This part of the report searches for the strain along [11-20] under uniaxial stress that gives GeBi2Sb2Te7 (P-3m1) a minimum direct gap of 0.482 eV, within 0.005 eV, based on calculations with HSE06@PBE in GPAW 26.7.0. For the structures, I used geometries that had been relaxed earlier with rev-vdW-DF2. Only the settings -2.25, -1.5, -0.75 and 0 % were available for the runs.

At 0 %, the first calculation gives 0.524 eV. Run one used an end setting and came out too high. That leaves settings on one side only. Next is -0.75 %, which gives 0.517 eV.

The previous step went the right way without getting far enough, and so the next run at -1.5 %, further on, gives 0.479 eV. This meets the target of 0.482 eV within the tolerance, which brought the search to an end. If one interpolates between the runs, the value of exactly 0.482 eV would lie at about -1.441 %.